Selecting one of the crystals of space group R-3 by its formation energy

A crystal with a formation energy of -2.3419 eV/atom, within 0.0900 eV/atom, is sought among 9 crystals of space group R-3. One candidate at a time is calculated with r2SCAN in GPAW. We list the mean nearest-neighbour distance of the candidates in the table below. The values are taken from earlier calculations.

| candidate | mean nearest-neighbour distance (Å) |
|---|---|
| TlMo6Te8 | 2.754 |
| MnZnC2O6 | 1.460 |
| In6WO12 | 2.018 |
| Pd3PtAs8 | 2.451 |
| MgGeO3 | 1.899 |
| ScInO3 | 2.078 |
| BaSnB2O6 | 1.579 |
| MgNi4S6 | 2.320 |
| Na3YCl6 | 2.675 |

For crystals of space group R-3, earlier results link the mean nearest-neighbour distance to the formation energy. Those with a larger mean nearest-neighbour distance mostly have a higher formation energy. The search makes use of this trend.

1. Starting with TlMo6Te8, the result is -0.3130 eV/atom.
2. The value lies above the target. The next choice is MgGeO3, with a smaller mean nearest-neighbour distance of 1.899 Å. It gives -2.3451 eV/atom.

The crystal therefore meets the target. No further candidates were examined.